## Searching among crystals that contain tin for a prescribed transverse speed of sound

Calculations with r2SCAN in VASP 6.6.1 are performed on one candidate at a time to find which of 12 crystals that contain tin has a transverse speed of sound of 3.0 km/s, within 0.1 km/s.

For each candidate, the volume per atom obtained in earlier calculations is given in the table below.

```
candidate           structure  volume per atom (Å³)
Si7Sn                    Amm2                21.734
BaCaSn2O6               Fm-3m                13.591
GeSn3O8                  Cmmm                11.380
Sc2FeGe2Sn4            I4/mmm                21.264
Sn2Te3Se                 R-3m                32.367
CsSnBr3      cubic perovskite                39.407
SnO2                 I4_1/amd                13.589
Sn4TeSe3                 Cmmm                28.499
SiSn                 wurtzite                27.180
NiPt2Sn                P4/mmm                15.202
Si2SnPbO8                Cmmm                10.301
MgHgSn2As4                I-4                28.047
```

Among crystals that contain tin, a larger volume per atom has been found in earlier results to go mostly with a lower transverse speed of sound, and the selection was guided accordingly.

The search is begun with BaCaSn2O6, giving 4.0 km/s. The value is too high, and Si7Sn, having a larger volume per atom of 21.734 Å³, is therefore examined. It gives 4.5 km/s. Against the expected trend, Si7Sn gives a value further from the target. Evidently the volume per atom is not the sole factor, and further candidates are examined. To lower the result, a crystal with a larger volume per atom is selected: Sn2Te3Se (32.367 Å³). Its calculation yields 1.4 km/s. A linear estimate from the two most recent results suggests a volume per atom of roughly 26.879 Å³. The closest candidate left is SiSn, at 27.180 Å³, which yields 3.1 km/s. This crystal is therefore the one that was sought, and the search was concluded after four runs.